Among 9 crystals of space group P4/nmm, one with a bulk modulus of 28.2 GPa, within 5.0 GPa, was sought by calculating candidates in sequence with Quantum ESPRESSO 7.5 and PBEsol. For each candidate, the mean nearest-neighbour distance was already available from earlier calculations. These values are as follows.

```
candidate  mean nearest-neighbour distance (Å)
BaIF                                      2.97
KLiS                                      2.72
ZrS                                       2.59
TaSiAs                                    2.60
TiSiSe                                    2.57
BaAgSF                                    2.63
SrZnAsF                                   2.51
BaICl                                     3.24
HfSiS                                     2.58
```

In earlier results for crystals of space group P4/nmm, those with a larger mean nearest-neighbour distance mostly had a lower bulk modulus. I relied on this when choosing the next candidate. A first calculation for SrZnAsF gave 60.2 GPa. With the result too high, a larger mean nearest-neighbour distance was called for, and BaAgSF (2.63 Å) came next, giving 61.5 GPa. Against expectation, BaAgSF moved the value away from the target, and the mean nearest-neighbour distance is therefore not the whole story. To bring the value down, I chose BaIF, whose mean nearest-neighbour distance is larger at 2.97 Å. Its result was 33.6 GPa. This is too high, so I turned to a crystal with a larger mean nearest-neighbour distance: BaICl, whose mean nearest-neighbour distance is 3.24 Å. It gave 29.1 GPa. This crystal is the one that was sought, and the search ended after four runs.